### Finding a target transverse speed of sound among crystals that contain lanthanum

Which of 8 crystals that contain lanthanum has a transverse speed of sound of 2.17 km/s, within 0.07 km/s? The transverse speed of sound is calculated with PBE in VASP 6.6.1, one candidate at a time.

The following table lists the mean nearest-neighbour distance of the candidates. All values come from earlier calculations.

```
candidate           mean nearest-neighbour distance (Å)
LaO (rock salt)                                    2.58
NaLaAsI (P4/mmm)                                   3.08
NaLaZr2O6 (P4/mmm)                                 2.23
Cs2NaLaCl6 (Fm-3m)                                 3.01
NaLaTi2O6 (P4/mmm)                                 2.10
NaLaHf2O6 (P4/mmm)                                 2.21
LaHS (P4/nmm)                                      2.65
LaScAlBiO6 (R3)                                    2.05
```

For crystals that contain lanthanum, a larger mean nearest-neighbour distance mostly goes with a lower transverse speed of sound. The search uses this trend to pick candidates.

First comes NaLaTi2O6. Its result is 4.33 km/s.

This lies above the target. We therefore try NaLaAsI, whose mean nearest-neighbour distance is larger, at 3.08 Å. Its result is 2.15 km/s.

This crystal meets the target of 2.17 km/s. No more candidates need testing.